Using SevenNet-l3i5 in SevenNet, we determine at which biaxial strain in the (0001) plane the density of Zn2GaInO5 (P6_3/mmc) comes to 5.861 g/cm³, within 0.010 g/cm³. Calculations are available only at the following settings: 0, +1.5, +3 and +4.5 %.

A first calculation at +3 % yields 5.766 g/cm³.

The value so far is too low. Since stretching a crystal usually lowers its density, the next setting to try is 0 %, which gives 5.952 g/cm³.

A linear estimate from the last two results puts the target near +1.5 %. We run the closest available setting, +1.5 %, and obtain 5.856 g/cm³.

The value is within the tolerance, which completes the search after three runs.